The pressure at which the band gap of Sr2HfSnO6 (Fm-3m) reaches 5.11 eV, within 0.02 eV, was sought by calculations at the r2SCAN level with VASP. For this search, computations are limited to the settings 0, 2, 4 and 6 GPa.

The starting point was 0 GPa, for which 4.85 eV was found. A value below the target was obtained in the first run, which used a setting at one end of the range. The search is therefore continued on the one remaining side, with 2 GPa. The result is 4.98 eV. The last two results, joined by a straight line, place the target at about 4.0 GPa. At 4 GPa, the nearest setting available, 5.10 eV was obtained. This lies within the tolerance, and the search is ended.